### Finding the pressure that gives Ta2O5 (C2/c) the lattice parameter c we want

At which pressure does Ta2O5 (C2/c) reach a lattice parameter c of 5.436 Å, within 0.004 Å? We answer that by running vdW-DF-cx calculations in SIESTA 5.4.2. We can only run it at 0, 2, 4 and 6 GPa, so those are the settings to pick from.

Our first run is at 0 GPa, and it comes out at 5.512 Å. The value so far is too high, and we know that pressure usually shortens the lattice parameters. That points us to 4 GPa, which gives 5.460 Å. If you draw a straight line through the last two points, it reaches the target near 5.8 GPa. So we go to 6 GPa, the closest available, and get 5.436 Å. This result meets the target within the tolerance, and with three runs made, we're finished.